**The effective hole mass across crystals that contain bismuth and the search for a chosen value**

The question addressed here is which of 14 crystals that contain bismuth has an effective hole mass of 0.74 mₑ, within 0.04 mₑ. The effective hole mass is calculated with PBE in GPAW for one candidate at a time. As a starting point, the table below collects the band gap of each candidate, as obtained in earlier calculations.

| candidate | structure | band gap (eV) |
|---|---|---|
| Cs3BiSbBr9 | P3m1 | 2.313 |
| K4Ag2BiSb | Amm2 | 0.984 |
| Ca2Mg4Bi3P | Cm | 0.500 |
| Na2Bi2TeS3 | Cm | 1.103 |
| K8Ag2Au2BiSb3 | Cm | 1.076 |
| InBiTeS2 | Imm2 | 1.231 |
| Sr2Bi2BrClO4 | Amm2 | 3.263 |
| K3BiS4 | Cmc2_1 | 1.216 |
| BiSbSe3 | Pmc2_1 | 0.757 |
| BiFeO3 | R3m | 0.777 |
| Sr2BiAsO6 | I4/m | 1.526 |
| La2InBiO6 | P-6m2 | 1.312 |
| Cu3BiS3 | P2_12_12_1 | 0.637 |
| NaBiP2Se6 | P2_1 | 1.688 |

The choice of candidates is guided by earlier results for crystals that contain bismuth, in which the effective hole mass is mostly larger where the band gap is larger.

The first candidate is BiFeO3, and its effective hole mass is calculated to be 1.30 mₑ.

Because the value exceeds the target, Ca2Mg4Bi3P is tried next, since its band gap of 0.500 eV is smaller. It returns 0.15 mₑ.

A linear estimate based on the last two results suggests a band gap of about 0.642 eV. Of the remaining crystals, Cu3BiS3 (0.637 eV) lies nearest to this, and its result is 0.74 mₑ.

It follows that this is the crystal being looked for, found after three runs.